Adjusting strain along [0001] under uniaxial stress to reach a target density for CaCuP (P6_3/mmc)

Question: at which strain along [0001] under uniaxial stress does the density of CaCuP (P6_3/mmc) reach 4.262 g/cm³, within 0.008 g/cm³? Answered with PBEsol calculations in the unnamed plane-wave code. Calculations can be done at -3, -1.5, 0, +1.5 and +3 % only.

Starting at 0 %, the result is 4.176 g/cm³.

The value so far is too low. Since stretching a crystal usually lowers its density, the next setting is -1.5 %, which gives 4.219 g/cm³.

A straight line through the last two runs reaches the target at about -3.0 %. Nearest available setting: -3 %, giving 4.262 g/cm³.

That is near enough to 4.262 g/cm³, so the search ends after three runs.